This search looks for the biaxial strain in the (0001) plane that gives MgZnO2 (R-3m) a band gap of 2.32 eV ± 0.02 eV. The runs are made with PBE+D3(BJ) in SIESTA. The available settings are limited to 0, +1.5, +3 and +4.5 %.

At 0 %, the first calculation gives 2.62 eV. At the extreme setting of the first run, the value is too high. This leaves settings on one side only. The search moves to +3 %. It gives 2.33 eV. This is within the tolerance of the target. The search ends with two runs in total.